The question is at which share of Ca replaced by Sr the longitudinal speed of sound of Ca3AsBr3 (Pm-3m) reaches 4.3 km/s, within 0.1 km/s. Calculations with r2SCAN in GPAW 26.7.0 answer it. Calculations can be performed at 0, 33.3, 66.7 and 100 % and at no other setting.

Run 1: 100 %. Result: 3.9 km/s. The first run used a setting at one end of the range. Its result was too low. Only settings on one side now remain. The next run uses 66.7 %. It gives 4.1 km/s. A straight line through the last two runs reaches the target at about 33 %. The nearest available setting is 33.3 %. It gives 4.3 km/s. The condition is fulfilled. No further runs are needed.